Which of these 12 crystals that contain titanium has a density of 3.638 g/cm³, to within 0.300 g/cm³? To find out, we calculate the density for one candidate at a time, using PBEsol in GPAW. The table below lists the mean atomic mass of each candidate, which is already known:

```
candidate,mean atomic mass (u)
HfTi2MoSi4 (Pm),60
TiAlAgPd (F-43m),72
TiNiSi (P-62m),45
SrTiO3 (I4/m),37
Sr2HfTiO6 (P4/mmm),50
TiW2N3 (I4/mmm),76
Ti3NbN4 (Pm-3m),37
TiTaW2Mo4 (P4/mmm),123
MgTiO3 (cubic perovskite),24
PbTiO3 (R3m),61
Ti7VC4 (R3m),36
ZrHf2TiSi4 (Pmm2),76
```

Let us use what is already known about crystals that contain titanium. For these crystals, earlier results show that a higher mean atomic mass mostly comes with a higher density, and this helps us decide which candidate to try.

1. The first candidate is TiNiSi. Its density comes out as 5.810 g/cm³.
2. To bring the value down, a crystal with a lower mean atomic mass is needed. MgTiO3, with a mean atomic mass of 24 u, gives 3.614 g/cm³.

We can stop here: this crystal meets the target of 3.638 g/cm³.